# Crystals of three elements with a prescribed maximum zone-centre phonon frequency without LO shift

The search covers 9 crystals of three elements, with a maximum zone-centre phonon frequency without LO shift of 626 cm⁻¹, within 10 cm⁻¹, as the aim. One candidate at a time is calculated with PET-OMat-S+D3(BJ) in UPET. Earlier calculations give the volume per atom of each candidate, as listed in the table below.

| candidate | structure | volume per atom (Å³) |
|---|---|---|
| SbSeBr | Pnma | 28.25 |
| InAlN2 | P-4m2 | 12.84 |
| AlIn2Sb3 | Imm2 | 32.91 |
| BaTiO3 | R3m | 13.15 |
| AlGa4Sb5 | R3m | 28.87 |
| Hg2BrN | R3m | 24.15 |
| TiSiC2 | R3m | 11.64 |
| Al4Sb3P | P-43m | 26.64 |
| LiAlBr4 | P-4m2 | 24.22 |

Earlier results for crystals of three elements show that those with a larger volume per atom mostly have a lower maximum zone-centre phonon frequency without LO shift. The choice of candidate follows this rule.

1. The calculation for AlIn2Sb3, taken first, yields 300 cm⁻¹.
2. The result is too low, which points to a smaller volume per atom. The next candidate is therefore BaTiO3, with a volume per atom of 13.15 Å³, and it gives 528 cm⁻¹.
3. This result is too low, so a crystal with a smaller volume per atom is taken next: TiSiC2, with a volume per atom of 11.64 Å³. It gives 757 cm⁻¹.
4. A linear estimate from the last two results places the target near a volume per atom of 12.50 Å³. The closest remaining candidate is InAlN2 (12.84 Å³), which gives 630 cm⁻¹.

This is the crystal in question, and no further candidates need be examined.